The task is to find the biaxial strain in the (100) plane at which Ni2Cu2Ru (C2/m) has a density of 9.741 g/cm³, to within 0.020 g/cm³. Calculations with CHGNet 0.3.0, run in the chgnet package, are used for this. Runs can be carried out at -3, -1.5, 0, +1.5 and +3 %, and at no other setting.

Starting at 0 %, the calculation gives 9.629 g/cm³. So far the value is too low. It is known that stretching a crystal usually lowers its density. The search therefore moves to -1.5 %, with the result 9.733 g/cm³. The result lies within the tolerance of the target value, and the search stops after two runs.